Crystals of space group Cm that contain sulfur with a chosen maximum zone-centre phonon frequency without LO shift

The aim is to find, among 12 crystals of space group Cm that contain sulfur, a crystal whose maximum zone-centre phonon frequency without LO shift is 230.70 cm⁻¹, to within 9.00 cm⁻¹. Candidates are calculated one after the other using PBEsol in the unnamed code.

The bulk modulus of each candidate comes from earlier calculations and is collected in the following table.

| candidate | bulk modulus (GPa) |
|---|---|
| Cu2HgGeTeSeS2 | 67.0 |
| MgCu2SiSe3S | 71.6 |
| CdCu2PbTeS3 | 61.8 |
| ZnCdHg4S6 | 62.6 |
| CdCu2SiSeS3 | 81.3 |
| Cu2HgSiTeSeS2 | 68.9 |
| CaCu2SnSe3S | 56.7 |
| Cu2HgSnTeSeS2 | 63.9 |
| Ti3SeS2 | 146.7 |
| ZnCd3HgS5 | 63.7 |
| Ge3TeSeS | 46.0 |
| Ge6Te2Se3S | 46.5 |

In earlier results for crystals of space group Cm that contain sulfur, the ones with a higher bulk modulus mostly had a higher maximum zone-centre phonon frequency without LO shift as well. This serves as a guide for the search.

Starting with MgCu2SiSe3S, the calculation gives 457.28 cm⁻¹. Since the result is above the target, a crystal with a lower bulk modulus comes next. Ge3TeSeS, at 46.0 GPa, gives 229.81 cm⁻¹. This is the crystal that was being looked for, so the search ends here.